At which strain along [1-100] under uniaxial stress does the volume per atom of AlGa5As6 (P3m1) come to 23.82 Å³, within 0.02 Å³? This is answered with calculations using PBE in GPAW. At settings other than -1.6, -0.8, 0, +0.8 and +1.6 %, no runs could be done.

Starting at -1.6 % gives a value of 23.70 Å³. Up to this point the value was too low. It is known that stretching a crystal usually gives it more volume, so the search moved to 0 % and obtained 23.91 Å³. From a straight line through the last two runs, the target should be reached near -0.69 %. The run at -0.8 %, the nearest available setting, gives 23.81 Å³. This is within the tolerance, so the search ended after three runs.